Which of 10 crystals that contain chlorine has a minimum direct gap of 5.76 eV, within 0.20 eV? We calculate the minimum direct gap one candidate at a time with r2SCAN+D4 in VASP 6.6.1. Earlier calculations provide the formation energy for every candidate, as summarised below.

| candidate | formation energy (eV/atom) |
|---|---|
| Hg3Bi2S2Cl8 (C2/m) | −0.919 |
| LiCl (CsCl type) | −1.811 |
| TeCl2 (rutile) | −0.370 |
| BiSCl (Pnma) | −0.843 |
| Ag2ICl (P4mm) | −0.507 |
| Cd3Bi2S2Cl8 (C2/m) | −1.095 |
| LiCl (I4/mmm) | −2.054 |
| NaInCl4 (P3m1) | −1.302 |
| LiCl (zinc blende) | −2.112 |
| Mg3Bi2S2Cl8 (C2/m) | −1.412 |

Among crystals that contain chlorine, a higher formation energy has mostly gone with a smaller minimum direct gap in earlier results, which helped direct the search. We begin with Hg3Bi2S2Cl8, which gives 3.46 eV. To raise the result, we choose a crystal with a lower formation energy, Mg3Bi2S2Cl8 at −1.412 eV/atom, which gives 2.36 eV. The result for Mg3Bi2S2Cl8 runs against the rule of thumb and away from the target, indicating that the formation energy does not fully determine it. The search proceeds. With the result too low, the search moves to LiCl (zinc blende), whose formation energy of −2.112 eV/atom is lower, and obtains 6.76 eV. Following a linear estimate of about −1.953 eV/atom for the formation energy, we choose LiCl (I4/mmm), the closest remaining candidate at −2.054 eV/atom, and obtain 6.65 eV. With the result too high, the search moves to LiCl (CsCl type), whose formation energy of −1.811 eV/atom is higher, and obtains 5.82 eV. That places it within the tolerance, and the search concludes after five runs.